A search among crystals that contain copper for a given density

The following question is considered: which of 11 crystals that contain copper has a density of 7.9 g/cm³, within 0.2 g/cm³? The density is obtained with LDA in VASP, one candidate after another.

The mean atomic mass of each candidate is already known and is listed in the table below.

| candidate | structure | mean atomic mass (u) |
|---|---|---|
| Cu2ZnSnS4 | I-4 | 54.93 |
| TiNiCu | I4mm | 56.70 |
| CdCuO2 | P3m1 | 51.99 |
| CoCu3 | Cmmm | 62.39 |
| TiCu2Mo | P4mm | 67.73 |
| CuAg5Sn2 | Pm | 105.04 |
| CdCu2SnO4 | P-3m1 | 52.78 |
| In2CuAgPt4 | P4/mmm | 147.67 |
| EuMg2Cu9 | P6_3/mmc | 64.37 |
| ZnCu2SnO4 | P-3m1 | 46.90 |
| NiCuRu | Imm2 | 74.44 |

In earlier results for crystals that contain copper, the density mostly rises with the mean atomic mass, a higher mean atomic mass going with a higher density. This trend guides the selection. For the first candidate, CoCu3, the calculation gives 9.6 g/cm³. This result is too high, so a crystal with a lower mean atomic mass is taken next: ZnCu2SnO4, with a mean atomic mass of 46.90 u. It gives 6.2 g/cm³. A straight line through the last two points meets the target at a mean atomic mass of about 54.65 u. The candidate nearest to this among those left is Cu2ZnSnS4 (54.93 u), which gives 4.8 g/cm³. The calculation for Cu2ZnSnS4 leads away from the target, contrary to the rule of thumb. Other factors besides the mean atomic mass must be involved, and the search is resumed. A crystal with a higher mean atomic mass is needed because the last value is too low. The choice falls on TiNiCu (mean atomic mass 56.70 u), which gives 7.8 g/cm³. This crystal meets the target of 7.9 g/cm³ within the tolerance and is thus the one that was sought. The search required four runs.